The aim is to find the biaxial strain in its plane at which Pb2SeS (single layer) has a band gap of 1.18 eV, to within 0.01 eV. Each trial setting is calculated with PBEsol using VASP. Runs are available at -1.5, -0.75, 0, +0.75 and +1.5 % and at no other settings.

The first run, at +1.5 %, gives 1.34 eV. With the first run at a limit of the range and its value too high, the remaining choices all lie on one side. The run at +0.75 % yields 1.29 eV. From the last two results, a linear estimate places the target at roughly -0.90 %. The run at -0.75 %, the nearest available setting, yields 1.21 eV. Drawing a straight line through the last two points puts the target near -1.31 %. We run the closest available setting, -1.5 %, and obtain 1.18 eV. The result is close enough to the target of 1.18 eV, and no further runs are needed.